## Finding the pressure that gives LaNbSe4 (P-4m2) a chosen lattice parameter c

Our task is to find the pressure for which the lattice parameter c of LaNbSe4 (P-4m2) comes to 6.98 Å, allowing a deviation of 0.01 Å. The calculations are done with PBEsol in SIESTA. Runs were not possible at arbitrary settings. We could use 0, 1.5, 3 and 4.5 GPa and no others.

To start, we try 0 GPa, which gives 7.13 Å. The result so far is too high. Since pressure usually shortens the lattice parameters, the next setting should lie on the side that corrects this, so we ran 1.5 GPa, which gave 7.07 Å.

Since the last step helped but did not reach the target, we take 4.5 GPa, further along, and get 6.97 Å. The value is within the tolerance, which completes the search after three runs. An interpolation between the runs suggests that about 4.20 GPa would give exactly 6.98 Å.